Finding the thickness of a film with (11-20) faces that gives MgZnCdO3 (P3m1) the wanted electron affinity

Calculations with SIESTA at the vdW-DF-C09 level are employed to determine the thickness of a film with (11-20) faces at which the electron affinity of MgZnCdO3 (P3m1) equals 4.284 eV within 0.020 eV. The crystal structures used here had previously been relaxed with PBE. It should be kept in mind that the available settings are limited to 5, 6.7, 8.4 and 10.1 Å.

The opening run is made at 8.4 Å and returns 4.198 eV. The result falls short of the target, but one run alone does not reveal which way to move, so a further calculation at 5 Å follows and gives 3.858 eV. The last step went the wrong way, so the next run is made on the other side, at 10.1 Å, giving 4.296 eV. The result is therefore close enough to the target, and the search concluded after three runs.